Progress on a search of crystals of space group P6_3/mmc by density

Among 11 crystals of space group P6_3/mmc, we want one with a density of 10.99 g/cm³, accepting a deviation of up to 0.70 g/cm³. The candidates are run one by one with BLYP in VASP. For each candidate we already know the mean atomic mass, as shown below.

```json
[
  {"candidate": "Al", "mean atomic mass (u)": 27},
  {"candidate": "Ca", "mean atomic mass (u)": 40},
  {"candidate": "B", "mean atomic mass (u)": 11},
  {"candidate": "Ir", "mean atomic mass (u)": 192},
  {"candidate": "Re", "mean atomic mass (u)": 186},
  {"candidate": "Pb", "mean atomic mass (u)": 207},
  {"candidate": "Pt", "mean atomic mass (u)": 195},
  {"candidate": "Hf", "mean atomic mass (u)": 178},
  {"candidate": "Re2C", "mean atomic mass (u)": 128},
  {"candidate": "As", "mean atomic mass (u)": 75},
  {"candidate": "Ba", "mean atomic mass (u)": 137}
]
```

We let earlier results guide the search. For crystals of space group P6_3/mmc, those with a higher mean atomic mass have mostly shown a higher density.

We started with Re, which gives 19.92 g/cm³.

The result is above the target, which points to a crystal with a lower mean atomic mass. Next is As (75 u), giving 5.72 g/cm³.

Drawing a straight line through the last two results, we expect the target at a mean atomic mass of roughly 116 u. Re2C, with 128 u, is the nearest remaining candidate and gives 17.41 g/cm³.

After three runs, we stop here without a suitable crystal. To meet the target of 10.99 g/cm³, the mean atomic mass should lie between 75 u and 128 u, as both our results and the search rule indicate. No remaining candidate has mean atomic mass in that interval. The closest we came was As, with 5.72 g/cm³.